Question: which of 11 crystals of space group Cm that contain sulfur has a minimum direct gap of 0.45 eV, within 0.06 eV? The minimum direct gap is calculated for one candidate at a time with PBE in VASP. Formation energy of each candidate, from earlier calculations:

| candidate | formation energy (eV/atom) |
|---|---|
| Zn2Cd3HgS6 | −0.5824 |
| Li2CuTeS3I | −0.5774 |
| Cd7Te4Se2S | −0.5152 |
| Zn2CdSe2S | −0.6862 |
| CdHgS2 | −0.3754 |
| RbKAu6S4 | −0.3331 |
| Zn3TeSeS | −0.6287 |
| Cd5HgS6 | −0.5477 |
| CsKH4SO5 | −1.3683 |
| Mg7HgSe2S6 | −1.2189 |
| Zn5Cd5Se8S2 | −0.6507 |

The choice of candidate relies on earlier results for crystals of space group Cm that contain sulfur, in which a higher formation energy mostly came with a smaller minimum direct gap.

For Zn2Cd3HgS6, calculated first, the result is 0.88 eV.

A higher formation energy should lower the result. Candidate Cd7Te4Se2S (−0.5152 eV/atom) gives 0.36 eV.

A straight line through the last two results puts the target at a formation energy of about −0.5268 eV/atom. Nearest among those left: Cd5HgS6 (−0.5477 eV/atom), giving 0.74 eV.

End of search, three runs in total. By the results and the rule used to choose candidates, the formation energy sought lies between −0.5477 eV/atom and −0.5152 eV/atom. No untried candidate has a formation energy in this window. Closest: Cd7Te4Se2S, with 0.36 eV.